Here is the question. At which strain along [100] under uniaxial stress does the uniaxial stress of Si2GeO6 (C2) reach -0.490 GPa, within 0.090 GPa? We answer it with PET-OMAD-S calculations in UPET. There are runs at -1.5, -0.75, +0.75 and +1.5 %. Those are the only settings we can use.

At +0.75 %, the first run gives 0.433 GPa. The value came out too high. What we know is that more stretching needs more tensile stress. So -1.5 % is the sensible next step. It gives -0.910 GPa. Use the last two points for a linear estimate. That gives about -0.80 %. The available setting nearest to it is -0.75 %, with -0.456 GPa. That result falls inside the tolerance. The search ends here, with three runs in total.